The aim is to find the biaxial strain in the (0001) plane at which the volume per atom of HfSeS (P-3m1) comes to 21.745 Å³, within 0.080 Å³. Calculations with PET-OMat-S+D3(BJ) in UPET 0.3.1 are used for this. The available settings are limited to -4.5, -3, -1.5 and 0 %, and no runs can be made at other values.

The first run, at 0 %, gives 22.841 Å³. It is known that stretching a crystal usually gives it more volume. With the current value too high, this points to −3 % as the next setting, which gives 21.794 Å³. This agrees with the target of 21.745 Å³ within the tolerance. The search stops.